# Selecting crystals that contain lead by minimum direct gap

For 10 crystals that contain lead, the question is which one has a minimum direct gap of 3.967 eV within 0.070 eV. Runs use B3LYP with VASP, one crystal at a time. The geometries were relaxed with r2SCAN prior to these calculations. For every candidate the mean atomic mass is available beforehand:

```
candidate,mean atomic mass (u)
HfPbO3 (cubic perovskite),87
LaTiAlPbO6 (F-43m),52
SrPbTe2 (R-3m),138
SnPbO3 (cubic perovskite),75
PbTiO3 (cubic perovskite),61
TiSnPb2O6 (R3m),68
PbZrO3 (cubic perovskite),69
ZrTiPb2O6 (R3m),65
Pb2TeS (Cm),144
CsPbI3 (Cmcm),144
```

In earlier results for crystals that contain lead, those whose mean atomic mass is higher mostly have a smaller minimum direct gap. The selection follows this rule, restricted to crystals that contain lead.

The first candidate is TiSnPb2O6, with a minimum direct gap of 4.236 eV. Above target, so a higher mean atomic mass is needed. SnPbO3, at 75 u, gives 4.448 eV. SnPbO3 goes against the expected trend and lands further from the target. The mean atomic mass alone does not decide, and the search goes on. The next candidate, HfPbO3, has a higher mean atomic mass of 87 u and gives 3.996 eV. This crystal is the one that was looked for. No further candidates are checked.